We want a crystal among 12 crystals of three elements whose net spin moment per atom is 0.448 μB to within 0.040 μB. Each candidate is calculated separately with PBE in GPAW 26.7.0. The geometries come from a prior relaxation with PBEsol. Earlier calculations give the density of states near the Fermi level of each candidate:

| candidate | DOS within 0.2 eV of the Fermi level (states/eV per atom) |
|---|---|
| Co2NiRu (P3m1) | 1.16 |
| HfVS4 (P-4m2) | 0.53 |
| VSnS4 (Cmmm) | 0.37 |
| Co3Ni3Pt2 (P4mm) | 1.13 |
| TiCu2Au (P4/mmm) | 0.76 |
| FeCoCu (P3m1) | 1.05 |
| Zn2CrAu (P4/mmm) | 0.45 |
| GaFe2P (P2_1) | 0.82 |
| Co3Ir3W2 (Amm2) | 0.65 |
| Fe3Co2Ni (P-3m1) | 1.19 |
| TiVO4 (Cmmm) | 0.47 |
| Al2CoAg (P4/mmm) | 0.32 |

Earlier results for crystals of three elements show that those with a higher density of states near the Fermi level mostly have a larger net spin moment per atom. This guides the choice.

We begin with FeCoCu. Its net spin moment per atom comes out as 1.183 μB.

The value is too high. Moving to a lower density of states near the Fermi level, we take Co3Ir3W2, whose density of states near the Fermi level is 0.65 states/eV per atom, and obtain 0.176 μB.

By a linear estimate, the target corresponds to a density of states near the Fermi level of about 0.76 states/eV per atom. The next candidate is TiCu2Au, nearest at 0.76 states/eV per atom, which gives 0.136 μB.

The rule of thumb fails for TiCu2Au, whose result is further from the target. Since the density of states near the Fermi level does not tell the whole story, the search continues. Since the value falls short of the target, we pick GaFe2P, with a higher density of states near the Fermi level of 0.82 states/eV per atom. Its result is 0.474 μB.

With this result, the crystal fits the target of 0.448 μB, and no further candidates are needed. The search took four runs.